## Finding a given ionisation energy among films that contain barium

An ionisation energy of 5.29 eV, within 0.20 eV, is sought among 11 films that contain barium. The ionisation energy of each candidate is obtained separately from a PBE0@PBE calculation in GPAW. Atomic positions and cells were taken from a prior relaxation with r2SCAN.

For each candidate the band gap is already known from earlier calculations, and these values are collected in the following table.

```
candidate         crystal structure    film  band gap (eV)
BaCl2(001)                     Pnma   9.4 Å           7.26
BaZrO3(100)                  I4/mcm   6.0 Å           5.56
BaSe(001)                 rock salt  10.0 Å           3.57
Ba2TlPCl2(11-20)              P-6m2   6.6 Å           1.49
BaMgC2O6(11-20)                R-3m  10.1 Å           6.72
BaCdAsF(100)                 P4/nmm   6.6 Å           1.97
BaCd2P2(10-11)                P-3m1   3.4 Å           2.43
BaBr2(001)                     Pnma   4.9 Å           6.96
Ba2YTaO6(110)                 Fm-3m   6.0 Å           4.32
BaClF(100)                   P4/nmm   8.7 Å           7.02
CsBaI3(010)                    Pnma   5.2 Å           5.75
```

Earlier results for films that contain barium point to a tendency for the ionisation energy to be higher when the band gap is larger, and the search makes use of this.

1. The search opens with BaMgC2O6(11-20), for which the result is 8.33 eV.
2. To bring the result down, a crystal with a smaller band gap is needed, and BaCd2P2(10-11), with a band gap of 2.43 eV, gives 4.58 eV.
3. A linear estimate through the previous two points places the target at a band gap near 3.24 eV. Of the untried candidates, BaSe(001) with 3.57 eV lies closest and comes out at 5.22 eV.

The value is close enough to the target of 5.29 eV, so the search ends with this crystal.